## Searching among crystals of space group P-3m1 for a target density

The aim is to find which of 12 crystals of space group P-3m1 has a density of 6.2 g/cm³, within 0.3 g/cm³. The density is calculated for one candidate at a time with PET-OMAD-S in UPET. The following table gives the known mean atomic mass of each candidate.

| candidate | mean atomic mass (u) |
|---|---|
| HfNb2 | 121.43 |
| In2PdSi2 | 78.45 |
| MgB2C2 | 13.99 |
| Ba2SrSi6 | 58.98 |
| NbMo3N4 | 54.60 |
| Si3Pb | 72.86 |
| V4AsPC2 | 41.71 |
| BaSrPt2As2 | 127.49 |
| Al3Ni2 | 39.67 |
| CuPtSb2 | 125.54 |
| Si3Ge | 39.22 |
| HgPb2Te3 | 166.30 |

The next candidate was chosen using a trend from earlier results for crystals of space group P-3m1: a higher mean atomic mass mostly goes with a higher density.

Starting with HfNb2, the calculated density is 10.8 g/cm³. Too high, so a crystal with a lower mean atomic mass is tried: V4AsPC2, at 41.71 u, which gives 6.2 g/cm³. This crystal meets the target within the tolerance, which ended the search after two runs.